## A screen of oxygen-doped crystals that contain nitrogen by change in volume per atom

This page records a search among 12 oxygen-doped crystals that contain nitrogen for a change in volume per atom of -1.19 % (tolerance 0.05 %). Each candidate was calculated individually with r2SCAN as implemented in the unnamed code. The distance to the site's neighbours of each candidate is known from earlier calculations and is listed in the table below.

\begin{tabular}{lrrr}
\hline
candidate & crystal structure & defect & mean distance to neighbours (Å) \\
\hline
Sc3Ga2InN6 & Cm & O-doped, cell of 24 atoms & 2.2747 \\
Nb2CN & Imm2 & O-doped, cell of 32 atoms & 2.2779 \\
Hf8CN4 & R-3m & O-doped, cell of 26 atoms & 2.2826 \\
Ca2InN & Cmcm & O-doped, cell of 32 atoms & 2.4411 \\
Sc7AlN8 & C2/m & O-doped, cell of 32 atoms & 2.2691 \\
Ti2CN & Pmmn & O-doped, cell of 32 atoms & 2.2129 \\
TaNbN2 & P-6m2 & O-doped, cell of 48 atoms & 2.2478 \\
Sc3AlInN5 & Cm & O-doped, cell of 30 atoms & 2.2851 \\
AlGa5P3N3 & P3m1 & O-doped, cell of 48 atoms & 2.1495 \\
Ta6C2N & P312 & O-doped, cell of 27 atoms & 2.1960 \\
ScN & P6\_3/mmc & O-doped, cell of 32 atoms & 2.2168 \\
InBSbN & R3m & O-doped, cell of 28 atoms & 1.5042 \\
\hline
\end{tabular}

In earlier results for oxygen-doped crystals that contain nitrogen, crystals with a larger distance to the site's neighbours have mostly shown a smaller change in volume per atom. This observation is used to choose among the candidates.

1. The first candidate is O-doped InBSbN, whose change in volume per atom comes out as 0.86 %.
2. To lower the result, a candidate with a larger distance to the site's neighbours is needed. O-doped Sc3AlInN5, at 2.2851 Å, gives -0.17 %.
3. The next candidate is O-doped Ca2InN, selected for its larger distance to the site's neighbours of 2.4411 Å, since the previous value was too high. Its result is -1.20 %.

This is the crystal that was looked for, and the search concludes after three runs.